**Finding the biaxial strain in the (11-20) plane at which LiAlO2 (R-3m) reaches a target density**

We look for the biaxial strain in the (11-20) plane at which LiAlO2 (R-3m) has a density of 3.48 g/cm³. A difference of 0.01 g/cm³ is allowed. The runs use r2SCAN in VASP 6.6.1. We can only run the calculation at -0.8, 0, +0.8 and +1.6 %. No other settings are available.

We start at 0 %. The result is 3.43 g/cm³.

So far the result is too low. Because stretching a crystal usually lowers its density, the next setting is −0.8 %. It gives 3.48 g/cm³.

We have reached the target. The setting is −0.8 %, and the value is 3.48 g/cm³.